## Finding a target volume per atom among crystals that contain barium

The task here is to find, among 14 crystals that contain barium, a crystal whose volume per atom is 17.3 Å³ within 0.7 Å³. Each candidate is calculated in turn with PBEsol in VASP 6.6.1. Before the search begins, the mean atomic mass is known for all candidates. The values are listed below.

```
candidate   structure  mean atomic mass (u)
BaSrO4           Amm2                  48.2
Ba3Y2O6        I4/mmm                  62.3
K3BaSe2Br      P4/mmm                  70.4
BaCaLi2Bi2      P-3m1                 101.5
BaSrTiMnO6       Pmmm                  42.4
Ba2Hf2N3F3      P-4m2                  73.1
BaCO3             R32                  39.5
BaCu4As2         R-3m                  77.3
BaAsH             R3m                  71.1
BaMnAsP        I4/mmm                  74.5
BaNbAl2O6         R32                  38.0
BaMg2As2        P-3m1                  67.2
BaCaZr2O6        Pmm2                  45.6
Ba2SrO3          Cmcm                  68.4
```

The search is guided by a trend seen in earlier results for crystals that contain barium, namely that those with a higher mean atomic mass mostly also have a larger volume per atom.

Starting with Ba2Hf2N3F3, we obtain a volume per atom of 15.2 Å³.

Too low. Following the rule of thumb, we move to a higher mean atomic mass and calculate BaCu4As2 (77.3 u), which gives 17.4 Å³.

This crystal therefore meets the target of 17.3 Å³ within the tolerance, and the search ends after two runs.